We sought the crystal among 9 crystals of space group I-4m2 whose formation energy is -2.5808 eV/atom, within 0.1000 eV/atom. The formation energy was calculated for one candidate at a time with AM05 in SIESTA.

The following table reports, for each candidate, the volume per atom obtained in earlier calculations.

| candidate | volume per atom (Å³) |
|---|---|
| Ga5AsN4 | 13.4 |
| Si2Ge3Pb | 24.8 |
| Si2Ge3Sn | 23.9 |
| Ga3Sb2As | 27.2 |
| Ag2PdPbO4 | 13.4 |
| Mg4SbNCl2 | 19.9 |
| Al3Sb2As | 27.4 |
| LuScP2O8 | 11.0 |
| NaLu2CuO4 | 12.6 |

The search is guided by a trend seen in earlier results for crystals of space group I-4m2. In these, a larger volume per atom is mostly accompanied by a higher formation energy.

Ga3Sb2As was calculated first and gave a formation energy of -0.1834 eV/atom.

To lower the result, the next candidate needed a smaller volume per atom. Ga5AsN4, with 13.4 Å³, gave -0.4015 eV/atom.

Since the value was above the target, we chose a crystal with a smaller volume per atom. The choice was LuScP2O8, at 11.0 Å³, which gave -3.0652 eV/atom.

A linear estimate from the last two results places the target near a volume per atom of 11.4 Å³. The closest remaining candidate is NaLu2CuO4 (12.6 Å³), which gave -2.5141 eV/atom.

It is therefore the crystal that was looked for. The search required four runs.